Which of 11 crystals that contain gallium has a refractive index of 3.22, within 0.04? The refractive index is calculated with r2SCAN+D3(BJ)-ATM in the unnamed code, one candidate at a time.

Earlier calculations provide the band gap of each candidate, as listed below.

```json
[
  {"candidate": "Sr2NbGaO6", "structure": "Fm-3m", "band gap (eV)": 3.828},
  {"candidate": "AlGaCu2O4", "structure": "R-3m", "band gap (eV)": 1.728},
  {"candidate": "Al2GaInN4", "structure": "I-4", "band gap (eV)": 2.593},
  {"candidate": "Ga2AsP", "structure": "I-42d", "band gap (eV)": 1.712},
  {"candidate": "AlGaSe5", "structure": "I-4", "band gap (eV)": 1.956},
  {"candidate": "Ga3AsP2", "structure": "Imm2", "band gap (eV)": 1.712},
  {"candidate": "AgGaS2", "structure": "I-42d", "band gap (eV)": 1.607},
  {"candidate": "AlGaAg2S4", "structure": "I-4", "band gap (eV)": 2.083},
  {"candidate": "Ga2SbP", "structure": "I-42d", "band gap (eV)": 1.268},
  {"candidate": "AlGaCu2S4", "structure": "I-42m", "band gap (eV)": 1.363},
  {"candidate": "Ga2S3", "structure": "Cc", "band gap (eV)": 2.372}
]
```

Earlier results for crystals that contain gallium show that those with a larger band gap mostly have a lower refractive index, and this guides the choice among the candidates. The first calculation, for Ga2SbP, yields 3.48. With the value above the target, Ga2AsP is chosen for its larger band gap of 1.712 eV. Its result is 3.20. The result identifies this crystal as the one sought, which concludes the search.